# Search among crystals that contain barium for a given elastic constant C13

Among 16 crystals that contain barium, which one reaches an elastic constant C13 of 46.04 GPa within 3.00 GPa? MACE-MPA-0 calculations in MACE test one candidate at a time. Earlier calculations give the formation energy of each candidate:

```json
[
  {"candidate": "BaPdSiGe2", "structure": "I4mm", "formation energy (eV/atom)": -0.53},
  {"candidate": "Ba4AlGa3Si4H4", "structure": "P3m1", "formation energy (eV/atom)": -0.46},
  {"candidate": "Ba3Zr2HfO9", "structure": "P-3m1", "formation energy (eV/atom)": -3.43},
  {"candidate": "Ba4Zr5PbO15", "structure": "P4/mmm", "formation energy (eV/atom)": -3.21},
  {"candidate": "Ba2SrTi3O9", "structure": "P-3m1", "formation energy (eV/atom)": -3.24},
  {"candidate": "Ba4BiPO", "structure": "I4mm", "formation energy (eV/atom)": -1.46},
  {"candidate": "BaO2", "structure": "I4/mmm", "formation energy (eV/atom)": -2.04},
  {"candidate": "BaCaNb2O6", "structure": "P4mm", "formation energy (eV/atom)": -2.87},
  {"candidate": "Ba2S3", "structure": "I4_1md", "formation energy (eV/atom)": -1.64},
  {"candidate": "Ba4CaSn5O15", "structure": "P4/mmm", "formation energy (eV/atom)": -2.31},
  {"candidate": "Ba2LaSbO6", "structure": "R-3", "formation energy (eV/atom)": -2.78},
  {"candidate": "BaSr2Ti3O9", "structure": "P-3m1", "formation energy (eV/atom)": -3.27},
  {"candidate": "BaTi3O6", "structure": "P4/mmm", "formation energy (eV/atom)": -2.80},
  {"candidate": "BaSn2PbO6", "structure": "P4/mmm", "formation energy (eV/atom)": -1.92},
  {"candidate": "BaMgPCl", "structure": "P4/nmm", "formation energy (eV/atom)": -1.33},
  {"candidate": "BaFe2BiP", "structure": "I4mm", "formation energy (eV/atom)": -0.36}
]
```

Earlier results for crystals that contain barium show that those with a higher formation energy mostly have a lower elastic constant C13. This guides the choice among the candidates.

For the first candidate, BaCaNb2O6, the elastic constant C13 comes out as 73.86 GPa. Too high, so the search moves to a higher formation energy. The choice is BaSn2PbO6, with -1.92 eV/atom, which gives 82.46 GPa. The rule of thumb fails for BaSn2PbO6, whose result moved away from the target. The formation energy does not settle the matter alone. Since the value lies above the target, BaPdSiGe2 is chosen next for its higher formation energy of -0.53 eV/atom. It yields 44.17 GPa. Its result meets the target of 46.04 GPa within the tolerance, and the search among the crystals ends.